Search over share of As replaced by P for a target volume per atom in AlGa4SbAs4 (Cm)

The aim is to find the share of As replaced by P for which AlGa4SbAs4 (Cm) has a volume per atom of 23.6 Å³, with a tolerance of 0.1 Å³. Each run is a calculation with SevenNet-l3i5 in SevenNet 0.13.0. Calculations are available only at the following settings: 0, 25, 50, 75 and 100 %.

A first calculation at 25 % yields 24.2 Å³. The result is above the target. A single run does not tell us the direction, so a second one follows at 75 %, giving 22.9 Å³.

Drawing a straight line through the last two results, we expect the target at about 48 %. The run at 50 %, the nearest setting we can use, gives 23.5 Å³. The result lies within the tolerance, and no further runs are needed.